Which pressure gives Li2SiPb (P6_3/mmc) a lattice parameter c of 8.2788 Å, within 0.0200 Å, is the question here, and calculations with CHGNet 0.3.0 in the chgnet package settle it. Only the settings 0, 0.5, 1 and 2 GPa enter the calculations, so the answer must come from among them.

The first run, at 0 GPa, gives 8.5043 Å. The search now has a value that is too high. Because pressure usually shortens the lattice parameters, it turns to 1 GPa, and this run produces 8.2887 Å. With this result inside the tolerance, the search concludes.